Which biaxial strain in the (0001) plane gives Si4GeSn2 (R3m) a mean nearest-neighbour distance of 2.4620 Å within 0.0006 Å? Runs with SevenNet-0 in SevenNet 0.13.0 answer this. The available settings are limited to -0.5, 0, +0.5 and +1 %.

Run 1 at 0 %: 2.4638 Å.

As stretching a crystal usually moves its atoms apart, a value that is too high points to -0.5 %. That run gives 2.4608 Å.

Between -0.5 % and 0 % the result passes 2.4620 Å, but neither setting is close enough. Best available: -0.5 %, 2.4608 Å. Estimated crossing by linear interpolation: about -0.30 %.